## Finding a crystal with a given minimum direct gap among crystals that contain magnesium

Calculations with HSE06 in VASP 6.6.1 were run on 11 crystals that contain magnesium, one at a time, to find one whose minimum direct gap reached 2.9 eV within 0.2 eV. Structures used here came from an earlier relaxation with r2SCAN+D3(BJ).

The mean atomic mass of each candidate was already known:

```
candidate        mean atomic mass (u)
MgCl2 (R-3m)                     31.7
MgI2 (P4_2/nmc)                  92.7
MgZrO3 (P4mm)                    32.7
MgSn3O4 (P4mm)                   55.6
CaMg2Cl6 (C2/m)                  33.5
MgCl2 (Pmma)                     31.7
MgSn3O4 (I4mm)                   55.6
MgTiO3 (P4mm)                    24.0
MgAl2H8 (P-3m1)                   7.8
MgGeO3 (P4mm)                    29.0
MgSnO3 (P4mm)                    38.2
```

Among crystals that contain magnesium, a higher mean atomic mass had mostly gone with a smaller minimum direct gap in earlier results. The search was steered by this.

1. The first crystal calculated was CaMg2Cl6, with a result of 6.5 eV.
2. Above target, so the search went to MgSn3O4 (P4mm), whose mean atomic mass of 55.6 u is higher. Result: 2.4 eV.
3. Too low, so a crystal with a lower mean atomic mass was taken next: MgSnO3 (mean atomic mass 38.2 u). It gave 3.0 eV.

That matched the target of 2.9 eV within the tolerance, and the search among crystals stopped here.